### Selecting a crystal with a set minimum direct gap from crystals of four elements

Goal: a minimum direct gap of 1.45 eV, within 0.20 eV, among 9 crystals of four elements. One candidate per run, calculated with HSE06 in VASP. Structure relaxation was done separately, with r2SCAN. Known mean atomic mass for all candidates:

```
candidate   structure  mean atomic mass (u)
ZrHf2TiO8        C2/m                    52
Al2CuAgTe4        I-4                    92
ZnHgTeS          Pmm2                   106
Sr2ZrTiO6        I4/m                    41
HfSiGeO6           P2                    42
Sr2NbInO6       Fm-3m                    48
YSc4InN6         C2/m                    39
Ti2GePbO6        P4mm                    47
InGaZnO4         Imma                    45
```

Earlier results for crystals of four elements indicate that those with a higher mean atomic mass mostly have a smaller minimum direct gap, and the search uses this.

The first candidate is ZrHf2TiO8, with a minimum direct gap of 4.13 eV.

The result lies above the target, so the search moves to a higher mean atomic mass. Al2CuAgTe4, at 92 u, gives 2.06 eV.

From a straight line through the last two runs, the target lies near a mean atomic mass of 104 u. ZnHgTeS (106 u) is nearest among the rest and gives 0.62 eV.

The search ended without a match. Based on the results so far and the search rule, the wanted crystal should have a mean atomic mass between 92 u and 106 u, but no untried candidate falls in that range. The closest result was that of Al2CuAgTe4, at 2.06 eV.